Using VASP with r2SCAN, the change in volume per atom was computed candidate by candidate to find which of 14 point defects in crystals that contain carbon comes to -1.586 % within 0.200 %. Earlier calculations provide the distance to the site's neighbours of each candidate, as given in the table below.

```
candidate   crystal structure                                             defect  mean distance to neighbours (Å)
NbMoSiC                  P3m1                                              25% B                             2.27
MoSi4C5                  P3m1                         Sb-doped, cell of 40 atoms                             2.09
HfNbC2                  P-6m2                          P-doped, cell of 36 atoms                             2.48
Si3Ge2C                  Imm2  16.7% Ga, +1.6% biaxial strain in the (001) plane                             2.25
TiTa2Nb3C6                 Pm                                           16.7% Cl                             2.58
Si4GeSnC4                 I-4                         Pb-doped, cell of 40 atoms                             2.43
Ta3AlC2              P6_3/mmc                                           16.7% Zr                             2.25
Zr2TaC2N               I4/mmm                          W-doped, cell of 30 atoms                             2.24
Zr3CN2                  P-6m2                                           5.56% Mo                             2.26
ZrTiCN                    R3m                                           14.3% Sn                             2.26
HfTiCN                   P4mm                          P-doped, cell of 32 atoms                             2.37
Si4SnC5                  P3m1                          B-doped, cell of 40 atoms                             1.81
WSiC2                    P3m1                          N-doped, cell of 32 atoms                             1.93
SiSnC2                    R3m                         Bi-doped, cell of 28 atoms                             2.22
```

Since, for point defects in crystals that contain carbon, a larger distance to the site's neighbours has mostly been found together with a larger change in volume per atom, this trend served as a guide for the choice. First in line is Sb-doped MoSi4C5, yielding 1.862 %. The value lies above the target. The search therefore moves to B-doped Si4SnC5, whose distance to the site's neighbours of 1.81 Å is smaller, and obtains -1.675 %. Hence this crystal is the one being looked for, and no further candidates need to be examined.